We determine, with PBE calculations in GPAW 26.7.0, the biaxial strain in the (110) plane that brings the maximum atomic spin moment of Fe2CoAu (P4/mmm) to 2.692 μB within 0.006 μB. The available settings are limited to -4.5, -3, -1.5 and 0 %.

A first calculation at 0 % gives 2.737 μB. With the extreme setting already giving too high a value, only settings in one direction are left to test. Next is -3 %, with a result of 2.676 μB. Since the results at -3 % and 0 % bracket the target, a run at -1.5 % follows. It gives 2.706 μB. No setting meets the target. The target lies between the results for the neighbouring settings -3 % and -1.5 %, but neither is within the tolerance. The closest is -1.5 %, with 2.706 μB. Linear interpolation between the two results reaches 2.692 μB at about -2.2 %.